# Searching among crystals of space group P3m1 for a given Young's modulus

This search runs through 9 crystals of space group P3m1 to find a Young's modulus of 127 GPa, allowing 3 GPa. Calculations with PBEsol in GPAW are done for one crystal at a time.

The mean nearest-neighbour distance of each candidate is known from earlier calculations and is listed below.

```
candidate	mean nearest-neighbour distance (Å)
AlNiRh	2.471
Cd2SeS	2.548
CsTiTlBr6	2.705
MgCdHgS3	2.489
ZnPbAsP	2.482
YBiO3	2.304
MgZnO2	1.973
LuZnAgP2	2.528
ScInN2	2.108
```

The choice is guided by earlier results for crystals of space group P3m1. In these, a larger mean nearest-neighbour distance mostly accompanies a lower Young's modulus.

The first candidate is CsTiTlBr6. Its Young's modulus comes out as 10 GPa. Since the value is too low, the search moves to a smaller mean nearest-neighbour distance. YBiO3, with 2.304 Å, gives 112 GPa. To raise the value, a candidate with a smaller mean nearest-neighbour distance is taken: ScInN2, at 2.108 Å. The result is 127 GPa. The search is complete. This crystal is the one that was looked for.